Search among crystals that contain cadmium for a set band gap

Among 14 crystals that contain cadmium, we look for a band gap of 1.926 eV within 0.200 eV, calculating one candidate after another with PBE in CP2K.

Known values of the formation energy, from earlier calculations, are as follows:

| candidate | structure | formation energy (eV/atom) |
|---|---|---|
| CdHg2Te2Se | P3m1 | -0.29 |
| CdSnO3 | Cm | -1.27 |
| Cd2CuO3 | Immm | -0.78 |
| Li6CdCl8 | Fm-3m | -1.73 |
| CdPbSe2 | P3m1 | -0.48 |
| Ca2MgCdF8 | Pmm2 | -3.31 |
| Mg2Zn2CdO5 | Cm | -1.77 |
| Cd8Te3Se2S3 | Pm | -0.55 |
| Mg2Zn3CdO6 | Cm | -1.70 |
| Mg4CdO5 | Cm | -2.20 |
| Cd5Se3S2 | I-4m2 | -0.62 |
| CdFe4PbB4 | Cmmm | 0.05 |
| Cd7Se5S2 | Immm | -0.49 |
| CdSnTe3 | R3m | -0.18 |

Among crystals that contain cadmium, a higher formation energy has mostly gone with a smaller band gap in earlier results, and the search uses this as a guide.

1. We begin with CdHg2Te2Se, which gives 0.000 eV.
2. This is too low, so the next candidate has a lower formation energy: Mg2Zn3CdO6, with -1.70 eV/atom. It gives 1.073 eV.
3. Since the value is below the target, we turn to Mg4CdO5, with a lower formation energy of -2.20 eV/atom. It returns 1.796 eV.

That meets the target of 1.926 eV within the tolerance. The search ends here, after three runs.